Using PET-MAD-S 1.6 in UPET 0.3.1, we searched for the pressure at which KLaO2 (R-3m) has a c-axis lattice thermal conductivity at 300 K of 4.7 W/(m K), within 0.2 W/(m K). Only 0, 2.5, 5 and 7.5 GPa are available as settings for the runs.

We started at 7.5 GPa. This gives 6.0 W/(m K). The result of the first run was too high. That run used a setting at the end of the range, so only one side was left to search. With 2.5 GPa, the value was 3.4 W/(m K). A straight line through the last two runs reaches the target at about 5.0 GPa. The nearest available setting is 5 GPa, which gives 4.7 W/(m K). The result is close enough to 4.7 W/(m K), so no further runs were needed.